The Debye temperature was to come to 206.2 K, within 8.0 K, for one of 13 crystals that contain manganese. The candidates were calculated singly with SevenNet-0 in SevenNet 0.13.0.

The table below lists the volume per atom of each candidate, taken from earlier calculations.

```
candidate         structure  volume per atom (Å³)
KMnH3      cubic perovskite                  11.4
SrMnAgAs2             I-4m2                  22.8
MnCoNi5Ir              Pmmm                  11.5
MnCoNi5Pt              Pmmm                  11.7
ZrHf3Mn8               P3m1                  14.2
Sr2TiMnO6             Fm-3m                  11.8
MnIn4FeO8             F-43m                  13.6
MnCoNi6              P4/mmm                  11.0
MnFe4W               P6_3mc                  11.8
MnFeNiPt               P2/m                  12.1
Na2V3MnO8                R3                  11.9
ZrMnAlCo              F-43m                  14.3
MnW3                  Fm-3m                  15.4
```

Earlier results for crystals that contain manganese showed that those with a larger volume per atom mostly had a lower Debye temperature. This guided the choice of candidates. The first candidate was KMnH3, with a Debye temperature of 415.8 K. Since the value exceeded the target, MnW3, with its larger volume per atom of 15.4 Å³, was taken next, giving 210.3 K. This was the crystal that was sought, and the search stopped after two runs.